## Identifying, among crystals of space group Pmm2, a crystal with a specified shear modulus

Which of 10 crystals of space group Pmm2 has a shear modulus of 48 GPa, to within 3 GPa? To answer this, the shear modulus is calculated with PET-OMAD-S in UPET for one candidate at a time.

The candidates, together with their mean nearest-neighbour distances from earlier calculations, are listed below.

| candidate | mean nearest-neighbour distance (Å) |
|---|---|
| TaVN2 | 2.122 |
| Sr3SbP | 3.063 |
| GaCu6Ge | 2.555 |
| Ag5PdSn2 | 2.840 |
| YHf2Nb | 3.024 |
| Ti2WMoCN | 2.037 |
| GePb6C5 | 2.321 |
| CdHgTeSe | 2.699 |
| AlIn3Sb2N2 | 2.269 |
| TaNbSiGe | 2.629 |

The choice is guided by a trend in earlier results for crystals of space group Pmm2: those with a larger mean nearest-neighbour distance mostly show a lower shear modulus.

The first calculation, for YHf2Nb, gives a shear modulus of 13 GPa. Being too low, this value points to a crystal with a smaller mean nearest-neighbour distance. Ag5PdSn2, with 2.840 Å, is calculated next and gives 33 GPa. The last two results, joined by a straight line, point to a mean nearest-neighbour distance of about 2.702 Å. This is best matched among the remaining candidates by CdHgTeSe (2.699 Å), for which the value is 13 GPa. The outcome for CdHgTeSe runs against the guiding tendency and takes the value further from the target. The mean nearest-neighbour distance is therefore an imperfect guide, and the search goes on. Since the value falls short of the target, the next candidate should have a smaller mean nearest-neighbour distance. The choice falls on GaCu6Ge (2.555 Å), which gives 46 GPa. This crystal is therefore the one sought, and the search ends.